## A search among crystals of space group P2/m for a chosen effective electron mass

Using LDA in VASP, I calculated the effective electron mass for one candidate at a time, to find which of 9 crystals of space group P2/m reaches 0.674 mₑ within 0.020 mₑ. The following table gives the minimum direct gap of the candidates, taken from earlier calculations.

\begin{tabular}{lr}
\hline
candidate & minimum direct gap (eV) \\
\hline
Sc2AlInN4 & 1.390 \\
InCdS2Cl & 0.749 \\
AlInCu2O4 & 1.356 \\
Mg4ZnCdO6 & 2.761 \\
CuSbBr4 & 0.804 \\
ScInCu2O4 & 1.583 \\
CuSbI4 & 0.451 \\
PtSnS4 & 0.899 \\
CuSbCl4 & 1.045 \\
\hline
\end{tabular}

To choose the next candidate, I relied on earlier results for crystals of space group P2/m: those with a larger minimum direct gap mostly show a larger effective electron mass.

For CuSbI4, the first candidate, the result was 0.216 mₑ. As the value was too low, I moved to ScInCu2O4, whose minimum direct gap of 1.583 eV is larger. It gave 0.674 mₑ. The search can stop here, as this crystal matches the target value, 0.674 mₑ.